### ZnO (wurtzite): lattice parameter c controlled by pressure

At which pressure does ZnO (wurtzite) attain a lattice parameter c of 5.04 Å, to within 0.01 Å? This was determined from PBEsol calculations performed with Quantum ESPRESSO. Calculations are available only at the following settings: 0, 5, 10 and 20 GPa.

At 0 GPa, the calculation gives 5.22 Å. It is known that pressure usually shortens the lattice parameters. As the value so far was too high, the search moved to 5 GPa, where the result was 5.16 Å. Continuing in the same direction, the calculation at 20 GPa gives 5.04 Å. The tolerance is thus satisfied, and the search terminates after three runs.